**Biaxial strain in the (001) plane as a route to a target maximum atomic spin moment in MnN (I4/mmm)**

At what biaxial strain in the (001) plane does the maximum atomic spin moment of MnN (I4/mmm) reach 3.14 μB within 0.01 μB? Runs with LDA in CP2K settle this. Geometries come from a separate, earlier relaxation with PBEsol. Calculations are available only at -1, 0, +1 and +2 %, so the answer must be chosen from these settings.

In the first run, at 0 %, the value obtained is 3.19 μB. The value is above the target. As a single point gives no direction, the next run is at +2 %, which yields 3.28 μB.

A straight line through the last two runs reaches the target near −1.1 %. The nearest available setting, −1 %, gives 3.14 μB. With this result inside the tolerance, the search stops.